## Crystals of space group P6_3/mmc that contain antimony: a search by elastic constant C44

We look for a crystal with an elastic constant C44 of 20 GPa, allowing 1 GPa. There are 13 candidates, all crystals of space group P6_3/mmc that contain antimony. The calculations use PBEsol in VASP 6.6.1, one candidate at a time. The volume per atom of every candidate is known from earlier calculations. Here they are.

| candidate | volume per atom (Å³) |
|---|---|
| Rb3Sb | 47.6 |
| KHgSb | 33.9 |
| Li2CuSb | 17.6 |
| BaAgSb | 30.3 |
| Li3Sb | 19.3 |
| CsHgSb | 39.3 |
| NaHgSb | 28.6 |
| SrAuSb | 27.3 |
| Na3Sb | 28.8 |
| KZnSb | 30.5 |
| K3Sb | 41.9 |
| BaLiSb | 30.7 |
| CaAuSb | 24.8 |

Earlier results for crystals of space group P6_3/mmc that contain antimony show that a larger volume per atom mostly goes with a lower elastic constant C44. We use this to choose. Start with KZnSb. The result is 12 GPa. Too low. Next is CaAuSb, whose volume per atom is smaller (24.8 Å³). The result is 20 GPa. So this is the crystal we wanted. It meets 20 GPa.